### What biaxial strain in the (0001) plane gives SiO2 (P3_221) the in-plane stress we want?

The question here is which biaxial strain in the (0001) plane brings the in-plane stress of SiO2 (P3_221) to -1.193 GPa, within 0.100 GPa. We answer it with Vashishta calculations in LAMMPS 22 Jul 2025. The possible settings are -1.6, -0.8, +0.8 and +1.6 %. Runs at other values are not an option.

At +1.6 %, the first calculation comes out at 1.151 GPa. Physics gives a clear hint here, since more stretching needs more tensile stress. As the value so far is too high, the next step is -0.8 %, which yields -0.607 GPa. The last two runs, joined by a straight line, reach the target at roughly -1.60 %. So the next run is at -1.6 %, the nearest setting available, giving -1.233 GPa. That is within the tolerance, so the search ends here after three runs.